## A search among films with (11-20) faces for a chosen surface energy

The search covered 12 films with (11-20) faces, and the aim was a surface energy of 2.0 J/m², within 0.1 J/m². The surface energy was obtained for each candidate in turn with SevenNet-0 in SevenNet 0.13.0. For each candidate, the mean nearest-neighbour distance was available from previous calculations, as the table shows.

```
candidate           crystal structure   film  mean nearest-neighbour distance (Å)
CdO(11-20)                   wurtzite  7.3 Å                                2.157
GaAlP2(11-20)                    P3m1  3.9 Å                                2.323
ScZnInO4(11-20)                   R3m  8.5 Å                                2.013
YScAlN3(11-20)                   P3m1  8.0 Å                                2.081
Ga3CoCu(11-20)                   P3m1  4.1 Å                                2.444
MgCd3Te2Se2(11-20)               P3m1  4.5 Å                                2.645
NaBiF4(11-20)                    R-3m  6.2 Å                                2.277
Cs2TiPCl(11-20)                 P-6m2  8.5 Å                                3.031
HfSiC2(11-20)                    P3m1  8.3 Å                                1.908
Hf2NiPtGe2(11-20)                 R3m  8.4 Å                                2.526
FeCoNi(11-20)                    P3m1  3.7 Å                                2.306
KGdS2(11-20)                     R-3m  6.1 Å                                2.824
```

In choosing among the candidates, use was made of earlier results for films with (11-20) faces: those with a larger mean nearest-neighbour distance had mostly shown a lower surface energy. A first calculation, for Ga3CoCu(11-20), gave a surface energy of 0.9 J/m². Since the result was too low, the search moved to HfSiC2(11-20), a crystal with a smaller mean nearest-neighbour distance of 1.908 Å. Its value was 1.9 J/m². With this, the crystal in question had been found, and the search concluded.